The aim is to find the biaxial strain in the (0001) plane at which NbWSe2S2 (P-6m2) has a mean nearest-neighbour distance of 2.5006 Å, to within 0.0010 Å. I use PBE+D3(BJ) in VASP. I can run calculations only at the following settings: -1, 0, +1 and +2 %.

I start at −1 % and obtain 2.4936 Å. So far the result is too low. Because stretching a crystal usually moves its atoms apart, the next run used 0 %. It gives 2.5002 Å. That is within the tolerance, so the search ends here.